A target band gap among crystals of space group P-3m1

Which of 14 crystals of space group P-3m1 has a band gap of 1.1 eV, within 0.1 eV? Candidates are calculated one at a time, using PBEsol in PySCF. These calculations start from structures relaxed with r2SCAN. For every candidate, the mean atomic mass is already known:

| candidate | mean atomic mass (u) |
|---|---|
| Rb2AgI3 | 109.9 |
| CaAl2C2 | 23.6 |
| Cs3P2Br9 | 84.3 |
| Ba2TiNbS6 | 60.8 |
| SrZn2As2 | 73.6 |
| CsAu3Se2 | 147.0 |
| Rh3Si2 | 73.0 |
| Zr2HfS6 | 61.5 |
| BaAl2C2 | 43.1 |
| TiNbAlC | 44.9 |
| TaCrAlC | 68.0 |
| SrCa2As2 | 63.5 |
| Cs3P2Cl9 | 55.7 |
| CsAu3Te2 | 163.2 |

Earlier results for crystals of space group P-3m1 show a trend. Those with a higher mean atomic mass mostly have a larger band gap. This guides the choice. The first candidate is Rh3Si2. Its band gap comes out at 0.0 eV. The value lies below the target. A candidate with a higher mean atomic mass is needed. Rb2AgI3, at 109.9 u, gives 2.2 eV. A straight line through the last two results points to a mean atomic mass of roughly 91.5 u. Among those left, Cs3P2Br9 is nearest with 84.3 u. Its result is 1.7 eV. That is too high. The next candidate has a lower mean atomic mass: SrZn2As2, at 73.6 u. It gives 0.2 eV. The search ends without a match. Based on the results so far and the rule that guided the search, the wanted crystal should have a mean atomic mass between 73.6 u and 84.3 u. No untried candidate falls in that range. The closest result was that of Cs3P2Br9, at 1.7 eV.